Finding a suitable effective electron mass among crystals that contain barium

We have 16 crystals that contain barium and want one with an effective electron mass of 0.145 mₑ, within 0.020 mₑ. The effective electron mass is calculated for one candidate at a time, with vdW-DF-cx using SIESTA. These calculations start from structures that had been relaxed with PBEsol, not with the method used for the values themselves.

We begin with what is already known. Earlier calculations provide the band gap for every candidate, and these values are collected here.

| candidate | structure | band gap (eV) |
|---|---|---|
| BaCaSn2O6 | P4/mmm | 1.0 |
| Ba2SrTi3O9 | Pm | 2.0 |
| Ba2SrSn3O9 | P4/mmm | 0.7 |
| Ba4Zr3SnO12 | P4/mmm | 2.7 |
| BaLi4P2 | I4_1/amd | 1.2 |
| Ba2SrZr3O9 | Pmm2 | 3.2 |
| BaSr2Sn3O9 | P4/mmm | 0.9 |
| Ba2SnO4 | Pnma | 3.0 |
| BaSrZr2O6 | I-42m | 3.5 |
| BaSrTi2O6 | Pm | 2.0 |
| BaCa2Sn3O9 | P4/mmm | 1.1 |
| BaTiO3 | cubic perovskite | 1.8 |
| BaSn3Pb2O9 | P4/mmm | 0.9 |
| Ba2SrCaTi4O12 | I4/mmm | 1.8 |
| Ba2SrHf3O9 | Pmm2 | 3.6 |
| BaHf2PbO6 | Pmm2 | 3.5 |

The choice is guided by earlier results for crystals that contain barium. In these, a larger band gap mostly comes with a larger effective electron mass.

First we calculate BaTiO3 and obtain 0.561 mₑ.

This is above the target. A smaller band gap should help. Ba2SrSn3O9 has a band gap of 0.7 eV, and its result is 0.151 mₑ.

That is close enough to 0.145 mₑ, and the search ends with this crystal.